### Tuning the minimum optical phonon frequency of CdCl2 (R-3m) through the pressure

This section searches for the pressure at which CdCl2 (R-3m) has a minimum optical phonon frequency of 133.70 cm⁻¹, within 2.00 cm⁻¹. The runs use PBE+D3(BJ) in Quantum ESPRESSO. At present, the runs are limited to 0, 1.5, 3 and 6 GPa.

First, at 0 GPa: 124.94 cm⁻¹.

Starting from an end of the range produced a value that was too low, so all remaining candidates lie on one side. Next in line is 3 GPa, with a result of 143.43 cm⁻¹.

The last two runs, joined by a straight line, point to about 1.4 GPa. The nearest setting available is 1.5 GPa, and it gives 134.96 cm⁻¹.

With the target of 133.70 cm⁻¹ met within the tolerance, the search ends.